In this exercise we ask at which strain along [010] under uniaxial stress the minimum direct gap of V2MoO8 (Cmm2) reaches 2.97 eV, within 0.01 eV. We answer it with evGW0@r2SCAN calculations in VASP. Keep in mind that the geometries come from an earlier relaxation with r2SCAN. The available settings are limited to -2.25, -1.5, -0.75 and 0 %.

At 0 %, the first calculation gives 2.93 eV. We began at one end of the range and got a value below the target. The search can only continue in one direction now. Trying -0.75 % gives 2.97 eV. This is within the tolerance, so the search ends here.